We have 12 films with (001) faces that contain carbon, and we want the one whose density of states near the Fermi level comes to 0.20 states/eV per atom, give or take 0.02 states/eV per atom. Each candidate gets its own r2SCAN calculation in VASP 6.6.1.

Each candidate's mean nearest-neighbour distance is already known from earlier calculations, and the table collects them:

| candidate | crystal structure | film | mean nearest-neighbour distance (Å) |
|---|---|---|---|
| Hf2TaC3(001) | Immm | 14.5 Å | 2.2202 |
| VC(001) | rock salt | 10.3 Å | 2.0133 |
| PaC2(001) | I4/mmm | 9.1 Å | 1.6767 |
| ZrTa2C3(001) | I4/mmm | 13.5 Å | 2.1984 |
| Nb2VCN2(001) | I4/mmm | 6.7 Å | 2.0956 |
| NbC(001) | rock salt | 6.7 Å | 2.1664 |
| Zr2TaC2N(001) | I4/mmm | 6.8 Å | 2.1978 |
| LaC2(001) | I4/mmm | 16.3 Å | 1.7203 |
| Hf2NbC3(001) | I4/mmm | 20.4 Å | 2.2394 |
| HfTa2C3(001) | I4/mmm | 20.2 Å | 2.2047 |
| TaC(001) | rock salt | 4.4 Å | 2.1460 |
| ZrC(001) | rock salt | 7.0 Å | 2.2902 |

Earlier results give a useful rule for films with (001) faces that contain carbon: where the mean nearest-neighbour distance is larger, the density of states near the Fermi level is mostly lower. We let this guide the choice.

First up is TaC(001), with a density of states near the Fermi level of 0.33 states/eV per atom. The result exceeds the target. The next choice, ZrC(001), has a larger mean nearest-neighbour distance of 2.2902 Å and gives 0.16 states/eV per atom. Linearly, the last two results point to a mean nearest-neighbour distance near 2.2563 Å. The closest candidate still open is Hf2NbC3(001) at 2.2394 Å, which gives 0.21 states/eV per atom. So this crystal is the one we wanted, and we are done.